### A target mean nearest-neighbour distance: choosing among crystals that contain titanium

Suppose we need a mean nearest-neighbour distance of 2.585 Å, within 0.030 Å, and have 9 crystals that contain titanium to choose from. Using rVV10 in VASP 6.6.1, we calculate the mean nearest-neighbour distance of one candidate after another.

Here are the candidates with their known mean atomic mass:

```json
[
  {"candidate": "TiTeS", "structure": "P3m1", "mean atomic mass (u)": 69.18},
  {"candidate": "TiCu2Au", "structure": "F-43m", "mean atomic mass (u)": 92.98},
  {"candidate": "MgTiO3", "structure": "I4/mcm", "mean atomic mass (u)": 24.03},
  {"candidate": "HfTiN2F2", "structure": "P-4m2", "mean atomic mass (u)": 48.73},
  {"candidate": "Ti3Ag", "structure": "Pm-3n", "mean atomic mass (u)": 62.87},
  {"candidate": "Ti3Cu", "structure": "Pm-3n", "mean atomic mass (u)": 51.79},
  {"candidate": "HfTiN2", "structure": "R3m", "mean atomic mass (u)": 63.59},
  {"candidate": "Ti3Au", "structure": "Pm-3n", "mean atomic mass (u)": 85.14},
  {"candidate": "TiNb", "structure": "CsCl type", "mean atomic mass (u)": 70.39}
]
```

Earlier results show a rule for crystals that contain titanium: if the mean atomic mass is higher, the mean nearest-neighbour distance is mostly larger too. The choice follows this rule. The first candidate is Ti3Ag, with a mean nearest-neighbour distance of 2.653 Å. This lies above the target. A crystal with a lower mean atomic mass comes next, namely HfTiN2F2 (48.73 u), and the result is 2.117 Å. Since the value is too low, the next candidate has a higher mean atomic mass: Ti3Cu with 51.79 u, giving 2.579 Å. This is the crystal we were looking for.